### Reaching a set volume per atom in In4SbAsP2 (Pmm2) by changing the strain along [010] under uniaxial stress

The question is at which strain along [010] under uniaxial stress the volume per atom of In4SbAsP2 (Pmm2) reaches 29.78 Å³, within 0.01 Å³. We answer it with PBE calculations in VASP 6.6.1. Only 0, +0.75, +1.5 and +2.25 % are possible settings for a run here.

At 0 % the result is 29.59 Å³.

So far the result is too low. The physics helps here: stretching a crystal usually gives it more volume. Following that, we run +0.75 % and obtain 29.68 Å³.

Drawing a line through the last two points puts the target near +1.58 %. We take +1.5 %, the closest option, and get 29.78 Å³.

That lands within the tolerance around the target 29.78 Å³, and we stop.